### Searching crystals of two elements for a target density

There are 12 crystals of two elements to choose from. We want one with a density of 18.82 g/cm³, give or take 0.40 g/cm³. Each candidate is calculated in turn with PBEsol in VASP.

We already know the mean atomic mass of all candidates. Here it is.

| candidate | structure | mean atomic mass (u) |
|---|---|---|
| TaPd3 | Cu3Au type | 125 |
| BaZn | R-3m | 101 |
| Al4Cu | I4/mmm | 34 |
| Al4Ag3 | Amm2 | 62 |
| MoSi2 | P6_422 | 51 |
| Cr3Si | Pm-3n | 46 |
| AgPt3 | I4/mmm | 173 |
| Hf3O | R-3c | 138 |
| TaRh3 | Cu3Au type | 122 |
| InPb | C2/m | 161 |
| SnO2 | P2_1 | 50 |
| GdMn | CsCl type | 106 |

For crystals of two elements, earlier results point one way. When the mean atomic mass is higher, the density is mostly higher too. That helps decide which candidate to try.

For BaZn, the first candidate, the density is 5.28 g/cm³.

That is too low. So the next crystal should have a higher mean atomic mass. We pick InPb, with 161 u. It gives 9.58 g/cm³.

The result is below the target. We turn to a crystal with a higher mean atomic mass: AgPt3, at 173 u. Its result is 18.82 g/cm³.

This is the crystal the search was looking for.